Among 16 crystals that contain cadmium, which one has a minimum direct gap of 2.57 eV, within 0.10 eV? Calculations with PBEsol in VASP 6.6.1 check one candidate at a time. The table below gives the known mean atomic mass of each candidate.

| candidate | structure | mean atomic mass (u) |
|---|---|---|
| CdSeO3 | Pnma | 48 |
| Al3GaCd2S8 | C2 | 45 |
| Ga4CdSnO8 | F-43m | 46 |
| ZnCd2HgTe4 | P-4m2 | 125 |
| Be4CdSe2S3 | R3m | 40 |
| HfCdO3 | R-3 | 68 |
| CdSiH2O4 | Pm | 26 |
| ZnCd2S3 | I-4m2 | 64 |
| MgBeCd2Se4 | Pmm2 | 72 |
| Cd3TeSe2 | Imm2 | 104 |
| ZnCdSiO4 | Pmc2_1 | 39 |
| Zn2CdTe2Se | Cm | 96 |
| Mg5Cd3S8 | P3m1 | 45 |
| MgCd4O5 | I-4 | 55 |
| CsKCdSe2 | P-4m2 | 88 |
| Cd2HgC3N6 | C2/m | 45 |

For crystals that contain cadmium, those with a higher mean atomic mass mostly have a smaller minimum direct gap. This guides the choice.

First candidate: Zn2CdTe2Se. Result: 0.69 eV. Below the target. The next candidate, Be4CdSe2S3, has a lower mean atomic mass of 40 u. It gives 2.06 eV. That is too low. So a crystal with a lower mean atomic mass is next: CdSiH2O4, with 26 u. It gives 2.57 eV. This crystal fits. The search stops here.